To find which of 12 crystals of space group P4/mmm reaches an elastic constant C11 of 50 GPa (within 6 GPa), candidates were run one by one with SevenNet-0 in SevenNet 0.13.0.

Below are the candidates with their mean nearest-neighbour distance, obtained in earlier calculations.

| candidate | mean nearest-neighbour distance (Å) |
|---|---|
| KSrNb2O6 | 2.20 |
| Ga2Pt8Te | 2.76 |
| Tl2PBr | 3.21 |
| Al2CoRh | 2.52 |
| KHf2BiO6 | 2.22 |
| Ca2TaAlO6 | 2.06 |
| BaSrPb2O6 | 2.33 |
| CaNb2PbO6 | 2.18 |
| SrNb2PbO6 | 2.20 |
| CsLaSn2O6 | 2.24 |
| BaNb2PbO6 | 2.23 |
| LuY2ClO4 | 2.35 |

Guided by earlier results for crystals of space group P4/mmm, where a larger mean nearest-neighbour distance mostly came with a lower elastic constant C11, the search picks candidates accordingly.

Starting with Ca2TaAlO6 gives an elastic constant C11 of 374 GPa.

That is too high, so a crystal with a larger mean nearest-neighbour distance is next: Tl2PBr, with a mean nearest-neighbour distance of 3.21 Å. It gives 52 GPa.

Since this crystal fits, the search stops after two runs.